# Step by step: choosing the thickness of a film with (100) faces for a wanted band gap in MgCd2Se3 (I-4m2)

The task: find the thickness of a film with (100) faces at which MgCd2Se3 (I-4m2) has a band gap of 2.140 eV, give or take 0.030 eV. Calculations with PBEsol, run in GPAW 26.7.0, will answer it. You cannot pick any value you like here. Runs are possible at 4.3, 6.4, 8.6 and 10.7 Å, and at no other settings.

At 6.4 Å, the first run comes out at 1.748 eV.

Too low so far. One run is not enough to tell the direction, so the next calculation is at 4.3 Å, giving 2.140 eV.

We are now within the tolerance, which ends the search after two runs.